Finding the number of layers that gives WS2 (R3m) its target band gap

This memo tracks a search: for WS2 (R3m), what number of layers brings the band gap to 1.911 eV within 0.040 eV? Each run uses PBE+D3(BJ) in GPAW 26.7.0. For this study, runs are limited to 1, 2, 3 and 4 layers, with nothing in between.

The first run, at 3 layers, gives 1.135 eV.
That is too low, and one run does not show which way to move, so the second run goes at 4 layers. It gives 1.023 eV.
The last step went the wrong way, so the next run is on the other side, at 2 layers. It gives 1.368 eV.
Right direction, not enough distance. The next run is further on, at 1 layer, and gives 1.921 eV.
The search ends here after four runs: 1 layer gives 1.921 eV, within tolerance of the target of 1.911 eV.